A band gap of 4.43 eV, to within 0.20 eV, is wanted from among 14 crystals of space group P2_1/c. The band gap is worked out in the unnamed plane-wave code with LDA, one crystal at a time.

The mean atomic mass of each candidate is already known and is listed below.

```
candidate  mean atomic mass (u)
Se                         79.0
H6C2SO                      7.8
VF4                        25.4
NbON                       41.0
BHO2                       11.0
SnBr4                      87.7
ScOF                       26.7
As2O3                      39.6
LiNbO3                     29.6
WO3                        58.0
TlAsS2                     85.9
PdCl2                      59.1
BH3                         3.5
TiO2                       26.6
```

Earlier results suggest a rule for crystals of space group P2_1/c. Those with a higher mean atomic mass mostly show a smaller band gap, and the next candidate is picked accordingly.

1. First candidate: TiO2. It gives 2.19 eV.
2. That is too low, so next comes a crystal with a lower mean atomic mass: BH3, at 3.5 u. It gives 4.54 eV.

This is the crystal in question, and the search ends.